This search looks for the biaxial strain in the (001) plane that gives PbTiO3 (Amm2) an in-plane stress of 3.200 GPa. The tolerance is 0.600 GPa. Each run uses PBE in ABINIT. Only -2, -1, +1 and +2 % can be used. Other settings are not available for runs.

The first run is at +2 %. It gives 5.365 GPa. The value so far is too high. It is known that more stretching needs more tensile stress. The next setting is therefore -1 %. It gives -3.008 GPa. A straight line through the last two runs reaches the target at about +1.2 %. The nearest available setting is +1 %. It gives 2.793 GPa. The target is met. The search ends here, after three runs.

The table lists all runs described above. They appear in the order they were made.

\begin{tabular}{lr}
\hline
strain (\%) & in-plane stress (GPa) \\
\hline
2 & 5.365 \\
-1 & -3.008 \\
1 & 2.793 \\
\hline
\end{tabular}